At which pressure does the volume per atom of Bi2SO2 (Pnnm) come to 15.6 Å³, within 0.1 Å³? I tried to answer this with r2SCAN calculations in the unnamed plane-wave code. Only the following settings could be computed: 0, 4, 8, 12 and 16 GPa.

I started at 0 GPa and got 18.1 Å³. So far the value was too high. It is well established that pressure lowers the volume per atom, so the next setting to try was 4 GPa, and it gave 17.0 Å³. The linear estimate from the last two runs is about 9.1 GPa. The nearest setting I can use is 8 GPa, which gives 16.5 Å³. A straight line through the last two runs reaches the target at about 15.2 GPa. The nearest setting available is 16 GPa, and it gives 15.6 Å³. Since this is within the tolerance, there was no need for another run.